This entry records a search over biaxial strain in the (100) plane for Mo2S3 (P2_1/m). The target is a strain normal to the plane of -1.4 %, within 0.2 %, and each run is a PET-OMat-S calculation in UPET 0.3.1. The available runs cover -2.4, -1.2, +1.2 and +2.4 % and nothing in between.

The run at -2.4 % comes out at 1.7 %. With the value too high, I used what is known from physics: a crystal that is stretched in a plane usually gets thinner across it. That pointed me to +1.2 %, and the run gave -0.8 %. A linear estimate gives about +2.1 %. The nearest available setting is +2.4 %, and there the value is -1.5 %. That is close enough, so no further runs were needed.